Target: a minimum direct gap of 1.19 eV ± 0.10 eV, among 16 crystals that contain aluminium. Each minimum direct gap is calculated individually with rSCAN in VASP. All calculations start from structures relaxed with r2SCAN. For all candidates, the mean atomic mass is known in advance:

```
candidate    structure  mean atomic mass (u)
TaAlPb2O6        Fm-3m                    72
AlIn2SbP2         P3m1                    73
Al3Ga3AsP5        P3m1                    43
YScAlN3           Imm2                    34
AlIn2Sb3         I-4m2                   104
Al7Sb3P4           R3m                    48
AlB3P2N2          P3m1                    19
Al4SbAs3          Amm2                    57
AlGaInAs3         P3m1                    73
BaZrAl2O6       P4/mmm                    38
BaHfAl2O6       P4/mmm                    47
GaAl3N4           Pmm2                    26
InAlSb2           P3m1                    96
Sc2AlN3         I4/mmm                    26
Al2Ga2SbP3          Pm                    51
Al3Ga3Sb5As       P3m1                    81
```

Among crystals that contain aluminium, a higher mean atomic mass has mostly gone with a smaller minimum direct gap in earlier results. The search uses this to pick candidates.

The first candidate is AlIn2Sb3, with a minimum direct gap of 0.57 eV. The value falls short. Al3Ga3Sb5As, with a lower mean atomic mass of 81 u, is tried next and gives 0.36 eV. This runs against the rule of thumb. The result for Al3Ga3Sb5As lies further from the target, so the mean atomic mass does not tell the whole story. Since the value is too low, we choose Al4SbAs3, whose mean atomic mass is lower at 57 u. The result is 1.14 eV. It is the crystal that was looked for, found after three runs.